The biaxial strain in the (001) plane at which MnFeNi6 (Fm-3m) reaches a chosen mean nearest-neighbour distance

We look for the biaxial strain in the (001) plane that brings the mean nearest-neighbour distance of MnFeNi6 (Fm-3m) to 2.46 Å, allowing a deviation of 0.01 Å. The runs are MACE-MPA-0 calculations carried out in MACE. Here the available settings are -2.25, -1.5, -0.75 and 0 %, and results exist for no others.

We begin at 0 % and obtain 2.52 Å.

As the value we have is too high, we use the fact that stretching a crystal usually moves its atoms apart to decide where to go next. This points to -1.5 %, for which the calculation gives 2.48 Å.

On a straight line through the last two points, the target lies at about -2.25 %. The closest setting we can use is -2.25 %, and there the result is 2.46 Å.

The result agrees with 2.46 Å to within the tolerance, and no further runs are needed.